We search for the pressure that brings the maximum zone-centre phonon frequency without LO shift of NbW (CsCl type) to 250.34 cm⁻¹, with a tolerance of 1.00 cm⁻¹. Each run uses PBEsol in CP2K. Only the settings 0, 4, 8 and 16 GPa are available for runs.

At 0 GPa, the first calculation yields 237.15 cm⁻¹. The first result, taken at an end of the range, was too low. This leaves only one direction open. Running with 8 GPa gives 249.81 cm⁻¹. The deviation from the target of 250.34 cm⁻¹ is within the tolerance, so no further runs are needed.